PBEsol calculations in Quantum ESPRESSO 7.5 are used to find the biaxial strain in the (10-10) plane that gives CdSe (wurtzite) a volume per atom of 28.6 Å³. A result within 0.1 Å³ counts as a match. The settings that can be computed are -1, 0, +1 and +2 %.

At 0 %, the first result is 28.1 Å³.

A value that is too low calls for a change of setting. It is known that stretching a crystal usually gives it more volume. This points to +2 %. With +2 %, the value is 28.6 Å³. This is within the tolerance of the target. The search ends.